We looked for a crystal with a surface energy of 0.491 J/m², give or take 0.080 J/m², among 11 films with (11-20) faces. Candidates were calculated one by one with PBE in the unnamed plane-wave code.

Earlier calculations give the mean nearest-neighbour distance of each candidate, listed below.

| candidate | crystal structure | film | mean nearest-neighbour distance (Å) |
|---|---|---|---|
| Si5Pb3(11-20) | R3m | 8.6 Å | 2.56 |
| KYS2(11-20) | R-3m | 6.1 Å | 2.78 |
| CoRh(11-20) | WC type | 4.0 Å | 2.41 |
| CdPbTeS(11-20) | R3m | 6.4 Å | 2.69 |
| TiMnSbAs(11-20) | P3m1 | 5.6 Å | 2.54 |
| HfNbW2C3(11-20) | R3m | 7.9 Å | 2.09 |
| Ga3InSb2As2(11-20) | P3m1 | 6.4 Å | 2.56 |
| HfMoN2(11-20) | P-6m2 | 9.1 Å | 2.05 |
| Li4CuAgSb2(11-20) | R3m | 4.6 Å | 2.64 |
| MgZnSeS(11-20) | P3m1 | 12.1 Å | 2.40 |
| In2CS(11-20) | R3m | 5.8 Å | 2.26 |

The choice is guided by earlier results for films with (11-20) faces, where the surface energy is mostly lower when the mean nearest-neighbour distance is larger.

A first calculation for TiMnSbAs(11-20) gives a surface energy of 1.157 J/m². Since that is too high, we pick CdPbTeS(11-20), whose mean nearest-neighbour distance is larger at 2.69 Å. Its result is 0.131 J/m². Drawing a straight line through the last two points, the target should sit near a mean nearest-neighbour distance of 2.64 Å. Li4CuAgSb2(11-20) is nearest among those left, with 2.64 Å, and comes out at 0.450 J/m². So this is the crystal we were looking for.